## Matching a target cohesive energy within crystals with the wurtzite structure

Using PBEsol in VASP, the cohesive energy was computed candidate by candidate to find, among 11 crystals with the wurtzite structure, one at 6.14 eV/atom within 0.09 eV/atom. The calculations were carried out on structures relaxed with r2SCAN.

Each candidate is listed below together with its known mean atomic mass.

| candidate | mean atomic mass (u) |
|---|---|
| AlSb | 74.37 |
| AlN | 20.49 |
| MgO | 20.15 |
| MgSe | 51.64 |
| BAs | 42.87 |
| GaP | 50.35 |
| AlP | 28.98 |
| AlAs | 50.95 |
| BP | 20.89 |
| GaAs | 72.32 |
| BSb | 66.28 |

The selection relied on a trend observed earlier for crystals with the wurtzite structure: where the mean atomic mass was higher, the cohesive energy was mostly lower. For MgSe, calculated first, the cohesive energy came out as 3.57 eV/atom. The value lay below the target, and the search moved to a lower mean atomic mass. The candidate AlN, with a mean atomic mass of 20.49 u, gave 6.10 eV/atom. This value fell within the tolerance, so the crystal was accepted and the search was concluded.